Problem: which of 9 crystals of space group F-43m has a mean nearest-neighbour distance of 2.0283 Å, within 0.0300 Å? We calculate the mean nearest-neighbour distance one candidate at a time, with PBE in CP2K.

For all candidates, the mean atomic mass is known in advance. The values are as follows.

| candidate | mean atomic mass (u) |
|---|---|
| ScTaZnRe | 119 |
| TiAlAgPd | 72 |
| MgZnFeH6 | 17 |
| ZnCuRh4O8 | 48 |
| BaTaSbO6 | 60 |
| TaZnSbO6 | 52 |
| Li2PtSb | 83 |
| SnTeS | 93 |
| BaSrHfRuO6 | 60 |

Earlier results give us a guide for crystals of space group F-43m. The mean atomic mass and the mean nearest-neighbour distance mostly rise together in them. So a higher mean atomic mass points to a larger mean nearest-neighbour distance.

The first candidate is Li2PtSb. Its mean nearest-neighbour distance comes out as 2.7668 Å.

Too high. Next comes ZnCuRh4O8, with a lower mean atomic mass of 48 u. It yields 2.0455 Å.

The result agrees with the target 2.0283 Å within the tolerance. The search ends with this crystal after two runs.